Using SIESTA with AM05, I determine at which strain along [001] under uniaxial stress the band gap of VCoSi (half-Heusler) is 0.512 eV, to within 0.005 eV. The protocol allows runs at 0, +1, +2 and +3 % and at no other settings.

The first run, at 0 %, gives 0.544 eV. The first run, at the extreme end of the available settings, gave a result that was too high, so only the settings on one side of it remain. I continue with +1 %, which gives 0.512 eV. The result lies within the tolerance. I end the search after two runs.